Among 8 sheets that contain molybdenum, we look for one with a work function of 5.558 eV within 0.040 eV. PBE calculations in VASP handle one candidate after the other.

From earlier calculations, the mean nearest-neighbour distance of every candidate is known:

```
candidate  mean nearest-neighbour distance (Å)
TaMoSe2S2                               2.4759
Nb2ReMoS8                               2.4152
MoSnTe4                                 2.7898
Nb2MoSnS8                               2.4613
WMoTe4                                  2.7372
TiMoSe4                                 2.5490
ZrMoSe4                                 2.5964
ZrHfMoSe6                               2.6275
```

Among sheets that contain molybdenum, a larger mean nearest-neighbour distance mostly goes with a smaller work function, according to earlier results. The search uses this to pick candidates.

For ZrHfMoSe6, the first candidate, the calculation yields 5.287 eV. To raise the value, the next candidate is TiMoSe4, with a smaller mean nearest-neighbour distance of 2.5490 Å. It gives 5.577 eV. That matches the target of 5.558 eV within the tolerance, and the search ends after two runs.